Finding the biaxial strain in the (0001) plane that gives MgZn6Se7 (R3m) the wanted band gap

Question: at which biaxial strain in the (0001) plane does MgZn6Se7 (R3m) reach a band gap of 1.099 eV, to within 0.008 eV? The answer comes from PBE calculations run in VASP 6.6.1. The available runs cover -0.8, 0, +0.8 and +1.6 %, and nothing in between or beyond.

We start at 0 %, which gives 1.234 eV.

That is too high, and one run doesn't show which way to go, so a second run follows at +1.6 %. It gives 1.099 eV.

This lands within the tolerance around the target of 1.099 eV, so no further runs are needed.